Rigid-ion Morse calculations in LAMMPS, done one candidate at a time, are used to find which of 9 crystals of space group R3m has a bulk modulus within 2 GPa of 137 GPa. Earlier calculations provide the volume per atom of all candidates, listed here.

| candidate | volume per atom (Å³) |
|---|---|
| Sc2ZnO4 | 12.4 |
| CaMgFe4O8 | 11.0 |
| MgZn4O5 | 11.7 |
| MgCo4O5 | 12.0 |
| Al2O3 | 8.8 |
| TiZn3NiSiO8 | 10.0 |
| Mg3Al2O6 | 10.5 |
| Mg3Zn4O7 | 11.8 |
| SrCa3Al6O13 | 15.0 |

We can use a trend from earlier results for crystals of space group R3m: those with a larger volume per atom mostly show a lower bulk modulus. We start with Mg3Al2O6, which gives 172 GPa. This is too high, so we move to a crystal with a larger volume per atom: Mg3Zn4O7, with 11.8 Å³. It gives 138 GPa. The target is met by Mg3Zn4O7, at 138 GPa.